## A target band gap among crystals that contain indium

The task is to find which of 10 crystals that contain indium has a band gap of 1.098 eV, give or take 0.040 eV. Each candidate is calculated in turn with r2SCAN, using VASP. These calculations start from structures that had already been relaxed, using LDA rather than the method applied here.

We already know the mean atomic mass of all candidates. The table lists it.

```
candidate           mean atomic mass (u)
Ga5In3As8 (Amm2)                      81
GaIn7As8 (Pm)                         92
GaInCd3GeO8 (Cm)                      52
GaInCu2O4 (P2/m)                      47
InAuSb2 (R3m)                        139
In2Pd8Se (P4/mmm)                    105
Y2Sc2InN5 (C2/m)                      45
AlGa4In3As8 (Pm)                      78
In3Rh (P4_2/mnm)                     112
InSb (zinc blende)                   118
```

Among crystals that contain indium, a higher mean atomic mass has mostly gone together with a smaller band gap in earlier results, and the search makes use of this. The first candidate is In3Rh, whose band gap comes out at 0.000 eV. Since the value falls short, the search moves to Y2Sc2InN5, whose mean atomic mass of 45 u is lower. It gives 1.089 eV. With this, the target of 1.098 eV is met within the tolerance, and the search among the crystals is over.